Finding a crystal with a given mean nearest-neighbour distance among crystals of space group Pm-3m that contain tellurium

The task: find one of 9 crystals of space group Pm-3m that contain tellurium whose mean nearest-neighbour distance is 2.94 Å, within 0.01 Å. We calculate candidates one by one with PBEsol in GPAW 26.7.0.

The mean atomic mass of every candidate is already known. The table lists it.

| candidate | mean atomic mass (u) |
|---|---|
| Mn4Te3Se | 85.2 |
| Hg3PbTe4 | 164.9 |
| Ca3TeC | 52.0 |
| Li3VTe4 | 72.8 |
| Cu3SbTe4 | 102.8 |
| Te3Se5 | 97.2 |
| GeSn3Te4 | 117.4 |
| Zn3PbTe4 | 114.2 |
| Cd3PbTe4 | 131.9 |

We draw on earlier results for crystals of space group Pm-3m that contain tellurium. In these, a higher mean atomic mass mostly means a larger mean nearest-neighbour distance. That steers the choice.

First we calculate Mn4Te3Se. We get 2.77 Å. Below the target. Next comes Cd3PbTe4, with a higher mean atomic mass of 131.9 u. It gives 3.05 Å. A straight line through the two latest results points to a mean atomic mass near 113.6 u. The remaining candidate closest to this is Zn3PbTe4 (114.2 u). The calculation yields 2.94 Å. This is within the tolerance of the target, and the search stops after three runs.